Selecting from crystals of space group P3m1 that contain lead by mean nearest-neighbour distance

Calculations with PBEsol in VASP 6.6.1 were made, one candidate at a time, to find which of 12 crystals of space group P3m1 that contain lead reached a mean nearest-neighbour distance of 2.48 Å, within 0.03 Å. Each candidate's mean atomic mass was available in advance and is shown in the table below.

| candidate | mean atomic mass (u) |
|---|---|
| ZnPb2SeS2 | 103.8 |
| CdSnPbSe3 | 112.5 |
| HgPb2SeS2 | 126.3 |
| CdPb2SeS2 | 111.7 |
| CdHg2PbSe4 | 129.6 |
| Si5Ge6Pb | 65.3 |
| CdPbTe2 | 143.7 |
| Hg4Pb2Te3S3 | 141.3 |
| ZrHfSnPb3O9 | 76.9 |
| CdPb2Te2Se | 143.5 |
| AlGePbH | 77.0 |
| Ge7Pb | 89.5 |

Earlier results for crystals of space group P3m1 that contain lead showed that those with a higher mean atomic mass mostly had a larger mean nearest-neighbour distance, and this guided the choice of candidates.

1. The calculation for ZrHfSnPb3O9, the first candidate, gave 2.12 Å.
2. To bring the value up, the search moved to a higher mean atomic mass: CdSnPbSe3, with 112.5 u, gave 2.92 Å.
3. Based on a linear estimate from the last two results, the target corresponded to a mean atomic mass of about 92.9 u. Next came Ge7Pb, the nearest remaining candidate (89.5 u), which gave 2.49 Å.

This was the crystal that had been sought, and the search ended there.